Candidates: 15 crystals of three elements. The minimum direct gap of each is calculated in turn with G0W0@PBE in VASP until one reaches 3.7 eV within 0.3 eV. Structural relaxation was done separately, with PBE, prior to these calculations.

For guidance, the already known mean atomic mass of the candidates is tabulated below.

```json
[
  {"candidate": "Ga4As3P", "structure": "P-43m", "mean atomic mass (u)": 66.83},
  {"candidate": "Ga2SeS2", "structure": "Imm2", "mean atomic mass (u)": 56.51},
  {"candidate": "Hf3GeO8", "structure": "P-43m", "mean atomic mass (u)": 61.34},
  {"candidate": "K2PtF6", "structure": "P-3m1", "mean atomic mass (u)": 43.03},
  {"candidate": "Li2HfN2", "structure": "P-3m1", "mean atomic mass (u)": 44.08},
  {"candidate": "Al3BN4", "structure": "P-43m", "mean atomic mass (u)": 18.47},
  {"candidate": "ScB3O6", "structure": "C2", "mean atomic mass (u)": 17.34},
  {"candidate": "LiBiO3", "structure": "R-3", "mean atomic mass (u)": 52.78},
  {"candidate": "LiScF4", "structure": "R-3m", "mean atomic mass (u)": 21.31},
  {"candidate": "ZrHf3S8", "structure": "P-4m2", "mean atomic mass (u)": 73.60},
  {"candidate": "AlGa2N3", "structure": "I-4m2", "mean atomic mass (u)": 34.74},
  {"candidate": "KNbO3", "structure": "R3m", "mean atomic mass (u)": 36.00},
  {"candidate": "La3AlO6", "structure": "Amm2", "mean atomic mass (u)": 53.97},
  {"candidate": "BaSrF4", "structure": "P4/mmm", "mean atomic mass (u)": 50.16},
  {"candidate": "LiAgF2", "structure": "P6_3/mmc", "mean atomic mass (u)": 38.20}
]
```

Earlier results for crystals of three elements show that a higher mean atomic mass mostly goes with a smaller minimum direct gap. This guides the choice among crystals of three elements. Al3BN4 is calculated first. Its minimum direct gap is 4.6 eV. The result is above the target, so the next candidate has a higher mean atomic mass: AlGa2N3, at 34.74 u. It gives 3.6 eV. The target of 3.7 eV is met by this crystal, and the search stops here.